## Tuning the strain along [0001] under uniaxial stress to reach a chosen maximum zone-centre phonon frequency without LO shift in Ti3GeO8 (P312)

Take Ti3GeO8 (P312). We change its strain along [0001] under uniaxial stress until the maximum zone-centre phonon frequency without LO shift is 1047.00 cm⁻¹, within 3.00 cm⁻¹. The calculations are PBEsol, done in the unnamed plane-wave code. Nothing between the listed points is computed. The available settings are -4.5, -3, -1.5 and 0 %.

We start at 0 %. The result is 1015.15 cm⁻¹. At the extreme setting used first, the computed value is too low. The remaining settings lie on a single side, and -3 % is taken next. It gives 1037.99 cm⁻¹. Use the last two points for a linear estimate. That gives about -4.2 %. The available setting nearest to it is -4.5 %, with 1052.25 cm⁻¹. The search ends without a match. The results for -4.5 % and -3 % lie on either side of 1047.00 cm⁻¹. These settings are neighbours, and neither is within the tolerance. -4.5 % is closest, with 1052.25 cm⁻¹. Between them, a straight line crosses the target at about -3.9 %.